This search concerns Nb4As3P (C2): which share of Nb replaced by Ta gives a formation energy of -0.861 eV/atom, within 0.007 eV/atom? Each run is a PET-MAD-S 1.6 calculation in UPET 0.3.1. We can only run the calculations at 0, 25, 50, 75 and 100 %.

We start at 25 % and get -0.824 eV/atom. Since the value is too high and one run cannot tell the direction, we also run at 0 %. The result is -0.861 eV/atom. That result is close enough to the target of -0.861 eV/atom, and we stop after two runs.